The question is: what pressure brings the lattice parameter a of Ru2SnPbO6 (P4/mmm) to 3.9256 Å, to within 0.0020 Å? The calculations use PBEsol in SIESTA 5.4.2. Runs can be done at 0, 2, 4 and 8 GPa, and at no other setting.

At 0 GPa, the first run gives 3.9354 Å. The next run uses 4 GPa and gives 3.9138 Å. This choice follows from two facts: the value so far is too high, and pressure usually shortens the lattice parameters. A straight line through the last two runs reaches the target at about 1.8 GPa. The nearest available setting is 2 GPa, and it gives 3.9259 Å. No further runs are needed, because this value is within the tolerance. In total, the search took three runs.